**Selecting among crystals of space group C2 by formation energy**

Goal: a formation energy of -0.73 eV/atom, within 0.09 eV/atom, among 10 crystals of space group C2. Candidates are calculated singly with r2SCAN in VASP.

For all candidates, the mean atomic mass is known in advance:

```json
[
  {"candidate": "MgCdSi4Sn2O12", "mean atomic mass (u)": 33.9},
  {"candidate": "Zr2HfTiS4O4", "mean atomic mass (u)": 50.1},
  {"candidate": "Al3GaRu2", "mean atomic mass (u)": 58.8},
  {"candidate": "La3Y3Ta2O14", "mean atomic mass (u)": 57.7},
  {"candidate": "GaIn3Cd2S8", "mean atomic mass (u)": 64.0},
  {"candidate": "Mg2Hg2Ge3PbAs8", "mean atomic mass (u)": 92.1},
  {"candidate": "Cd2Sn2As3P", "mean atomic mass (u)": 89.7},
  {"candidate": "AlGa3Ru2", "mean atomic mass (u)": 73.0},
  {"candidate": "CsRb3Ga4S8", "mean atomic mass (u)": 57.8},
  {"candidate": "ZrTi3Si4Ge4", "mean atomic mass (u)": 53.1}
]
```

The choice of candidate rests on a trend from earlier results for crystals of space group C2. Those with a higher mean atomic mass mostly show a higher formation energy. The first candidate is Mg2Hg2Ge3PbAs8, with a formation energy of -0.15 eV/atom. The result is too high. With a lower mean atomic mass of 89.7 u, Cd2Sn2As3P is next and gives -0.19 eV/atom. The value exceeds the target. A crystal with a lower mean atomic mass is next, AlGa3Ru2 with 73.0 u, and it gives -0.53 eV/atom. Linear estimate for the mean atomic mass: about 63.2 u. The nearest remaining candidate, GaIn3Cd2S8 at 64.0 u, gives -0.76 eV/atom. Its value matches the target of -0.73 eV/atom within the tolerance, so this is the crystal we were looking for.